Target: a volume per atom of 12.468 Å³ for Al2InN3 (P3m1), within 0.008 Å³, reached by adjusting the strain along [11-20] under uniaxial stress. Method: PBE, in the unnamed plane-wave code. Within this protocol, a run can be made at each of 0, +1, +2 and +3 %, and at no setting outside this list.

We begin at +3 %, which yields 12.526 Å³.

The value so far is too high. Since stretching a crystal usually gives it more volume, the next run moves to +2 %, which gives 12.473 Å³.

That is within the tolerance, and no further run is needed.